We look for the biaxial strain in the (010) plane that gives GePbPBr (Pmn2_1) a band gap of 0.18 eV, to within 0.02 eV, using LDA in GPAW. We take structures that were relaxed beforehand with rev-vdW-DF2, not with the method of these calculations. We can run the calculations only at -2, -1, 0, +1 and +2 %.

At 0 % the calculation returns 0.40 eV. The result lies above the target. To find out which way to go, we run at -2 % and get 0.17 eV. This is within the tolerance, so the search stops here. Interpolation between the runs gives about -1.91 % for exactly 0.18 eV.